For Ge3C (P-4m2), we searched for the thickness of a film with (100) faces that brings the work function to 4.44 eV, allowing a deviation of 0.02 eV, using PBEsol as implemented in GPAW. Runs are available at 5.4, 9.1, 12.7 and 16.3 Å and at no other settings.

The first run, at 16.3 Å, gives 4.40 eV. Because the first run was already at a limit of the range and came out too low, the remaining choices all fall on one side. 9.1 Å was next in line and produced 4.60 eV. Since the target falls between the values obtained at 9.1 Å and 16.3 Å, the next run was placed at 12.7 Å, which yields 4.44 eV. This is close enough to 4.44 eV to satisfy the tolerance, and the search stops at this point.